# Finding the strain along [001] under uniaxial stress at which SiO2 (Pna2_1) reaches a given minimum direct gap

Exercise: at which strain along [001] under uniaxial stress does the minimum direct gap of SiO2 (Pna2_1) reach 5.585 eV, within 0.007 eV? We answer this with PBEsol calculations in GPAW 26.7.0. Consider only 0, +1.2, +2.4 and +3.6 %, since runs at any other setting are not possible here.

We begin at 0 % and obtain 5.682 eV. At the outermost setting the value is too high. The remaining candidates all lie on one side, and the next is +2.4 %. This run gives 5.587 eV. The value is accepted. In total, two runs were made.